We search for the share of Y replaced by Mg that brings the density of YB2 (P6/mmm) to 5.119 g/cm³, allowing 0.100 g/cm³, using PET-OMAD-S in UPET. Calculations can be done at 0, 33.3, 66.7 and 100 % only, which sets the resolution of the answer.

A first run at 66.7 % yields 3.588 g/cm³.

Too low, but a single run does not tell us the direction. At 100 % the result is 2.682 g/cm³.

From the last two runs, a linear estimate gives 10 %. At 0 %, the closest available setting, the result is 5.172 g/cm³.

This is within the tolerance, so the search stops here.